This section identifies which of 11 crystals of space group I-4 has a band gap of 0.32 eV, within 0.08 eV. The band gap is calculated for one candidate at a time with r2SCAN+rVV10 in VASP 6.6.1. Before these calculations, the structures had been relaxed using PBEsol.

The following table gives the known mean atomic mass of every candidate.

| candidate | mean atomic mass (u) |
|---|---|
| AlGaIn2N4 | 48 |
| ZrSnSe4 | 88 |
| ZrHfTi2O8 | 41 |
| Tl2CdTe4 | 147 |
| AlInAg2Te4 | 108 |
| In2CdTe4 | 122 |
| YGaCu2S4 | 52 |
| Hf5SiN8 | 74 |
| ZrSnS4 | 56 |
| CaMgTe2Se8 | 79 |
| ZrSnTe4 | 120 |

Earlier results for crystals of space group I-4 show that those with a higher mean atomic mass mostly have a smaller band gap. This trend guides the choice of candidates.

The search begins with AlGaIn2N4, whose band gap comes out as 1.36 eV.

As the result exceeds the target, the next candidate has a higher mean atomic mass. This is ZrSnSe4, at 88 u, which gives 1.14 eV.

This is too high, so a crystal with a higher mean atomic mass is taken next: ZrSnTe4, whose mean atomic mass is 120 u. It gives 0.30 eV.

This crystal is therefore the one sought, and the search ends.